The task: find one of 13 crystals that contain titanium whose longitudinal speed of sound is 7.3 km/s, within 0.2 km/s. We calculate candidates one by one with LDA in Quantum ESPRESSO 7.5. The table below shows the volume per atom for each candidate, taken from earlier calculations.

<table>
<tr><th>candidate</th><th>structure</th><th>volume per atom (Å³)</th></tr>
<tr><td>TiSiO4</td><td>Cmmm</td><td>8.89</td></tr>
<tr><td>Hf3TiB8</td><td>P6/mmm</td><td>9.25</td></tr>
<tr><td>PbTiO3</td><td>cubic perovskite</td><td>11.70</td></tr>
<tr><td>TiNiGe</td><td>half-Heusler</td><td>14.16</td></tr>
<tr><td>TiTc</td><td>CsCl type</td><td>14.08</td></tr>
<tr><td>Ti2PtW</td><td>P4/mmm</td><td>14.82</td></tr>
<tr><td>Ti2CN</td><td>P4/mmm</td><td>9.36</td></tr>
<tr><td>BaSrTi2O6</td><td>Fm-3m</td><td>11.90</td></tr>
<tr><td>TiSi</td><td>Cmmm</td><td>13.78</td></tr>
<tr><td>Mg2TiSiO6</td><td>R3</td><td>9.22</td></tr>
<tr><td>TiPdGe</td><td>half-Heusler</td><td>16.53</td></tr>
<tr><td>TiNiSi</td><td>half-Heusler</td><td>13.65</td></tr>
<tr><td>Ti3CdC</td><td>Pm-3m</td><td>14.28</td></tr>
</table>

Among crystals that contain titanium, a larger volume per atom mostly goes with a lower longitudinal speed of sound, as earlier results show. This guides our next pick. The first candidate is TiTc. Its longitudinal speed of sound comes out as 6.4 km/s. The result lies below the target. The next candidate needs a smaller volume per atom. We take BaSrTi2O6 (11.90 Å³) and get 7.9 km/s. A straight line through the two latest results points to a volume per atom near 12.77 Å³. The remaining candidate closest to this is TiNiSi (13.65 Å³). The calculation yields 7.7 km/s. Above the target. Next comes TiSi, with a larger volume per atom of 13.78 Å³. It gives 7.2 km/s. This crystal meets the target. No further calculation is needed.